Target formation energy among crystals of four elements

The aim is to find, among 12 crystals of four elements, one with a formation energy of -0.6882 eV/atom (tolerance 0.0900 eV/atom). Candidates are calculated one by one using PBEsol in Quantum ESPRESSO. The table below lists the volume per atom of each candidate, taken from earlier calculations.

```
candidate	structure	volume per atom (Å³)
ScAl2GaN4	R-3m	9.31
V2Mo2Si5Ge3	Amm2	13.51
Li2HfMoO6	R3	11.06
InBPN	P3m1	13.66
MnFe4Pd2Pt	Pmmm	12.79
KLiNb2O6	R3	12.36
Be2Hg3Se4S	I-4m2	22.84
Sr2NiWO6	Fm-3m	12.05
Al2InBN4	P-42m	10.21
ZnCuTeS	R3m	21.54
SrPd2AsP	P4mm	18.59
Ga3InAsP3	P3m1	22.00
```

For crystals of four elements, earlier results link a larger volume per atom to a higher formation energy in most cases, so candidates were chosen with this in mind.

A first calculation for KLiNb2O6 returns -2.5721 eV/atom. To bring the value up, a candidate with a larger volume per atom is needed. Ga3InAsP3, whose volume per atom is 22.00 Å³, gives -0.3002 eV/atom. Draw a straight line through the last two results. It reaches the target near a volume per atom of 20.35 Å³. The closest remaining candidate is ZnCuTeS (21.54 Å³), and it gives -0.3460 eV/atom. As the result exceeds the target, the next candidate has a smaller volume per atom. SrPd2AsP (18.59 Å³) yields -0.8119 eV/atom. The search ended without a match. On the results gathered and the rule that guided the search, the wanted crystal should have a volume per atom between 18.59 Å³ and 21.54 Å³, but none of the untried candidates falls in that range. The closest result was that of SrPd2AsP, at -0.8119 eV/atom.